For WMo3Se2S6 (Cm), we searched for the pressure at which the density equals 6.61 g/cm³ to within 0.03 g/cm³, using LDA as implemented in SIESTA 5.4.2. Runs could be performed only at 0, 1.5, 3 and 6 GPa.

We started at 0 GPa, which gives 6.44 g/cm³. At this point the value is too low. It is known that pressure raises the density. Following this, we chose 1.5 GPa, which gives 6.60 g/cm³. With this, the target of 6.61 g/cm³ is met within the tolerance, and the search is finished after two runs.